## Searching among crystals that contain carbon for a wanted density

Using r2SCAN+rVV10 in VASP 6.6.1, we calculate the density of 9 crystals that contain carbon one by one until a value of 3.321 g/cm³, within 0.200 g/cm³, turns up. For each candidate, the mean atomic mass is known in advance:

```
candidate           mean atomic mass (u)
SiC (wurtzite)                     20.05
WC (WC type)                       97.93
H4C (I-42m)                         3.21
SiC (P6_3mc)                       20.05
Be3C (I4/mmm)                       9.76
ZrC (rock salt)                    51.62
CeCr2Si2C (P4/mmm)                 52.05
ZrC (NiAs type)                    51.62
H4C (I-43m)                         3.21
```

For crystals that contain carbon, earlier results show that the density is mostly higher where the mean atomic mass is higher. We let this guide the search.

The calculation for ZrC (NiAs type), our first candidate, gives a density of 6.598 g/cm³.

That result is too high, so a crystal with a lower mean atomic mass comes next: SiC (wurtzite), whose mean atomic mass is 20.05 u. It gives 3.235 g/cm³.

The result is close enough to 3.321 g/cm³, so we have found the crystal we were after.